## Sn2SeS3 (Imm2): finding the strain along [100] under uniaxial stress that gives the wanted uniaxial stress

To find the strain along [100] under uniaxial stress at which the uniaxial stress of Sn2SeS3 (Imm2) comes to 0.75 GPa, give or take 0.20 GPa, I did a series of PET-OMAD-S runs in UPET. The only settings available for runs are -2.4, -1.2, +1.2 and +2.4 %.

I started at −2.4 %, which gives −1.90 GPa. The result so far is too low. Since more stretching needs more tensile stress, I moved to −1.2 %, which gives −0.92 GPa.

From a linear estimate over the last two runs, the target should be near +0.8 %. The nearest setting I can use is +1.2 %: 0.79 GPa. That is close enough to 0.75 GPa, so I ended the search here.